# Dependence of the transverse strain of GaInP2 (P3m1) on the strain along [0001] under uniaxial stress

For GaInP2 (P3m1), the strain along [0001] under uniaxial stress is varied until the calculated transverse strain equals -0.171 % within 0.030 %. All runs use PET-OMat-S+D3(BJ) in UPET. Calculations are available only at the settings -1.6, -0.8, +0.8 and +1.6 %.

The search begins at +1.6 %, where the result is -0.347 %.
At this stage the value was too low. It is known that a crystal that is stretched in one direction usually shrinks across it. The search therefore turned to -0.8 %, and the result was 0.172 %.
From the last two runs, a linear estimate puts the target at roughly +0.79 %. At +0.8 %, the nearest setting available, the result is -0.179 %.
This is close enough to the target of -0.171 %, and the search stops.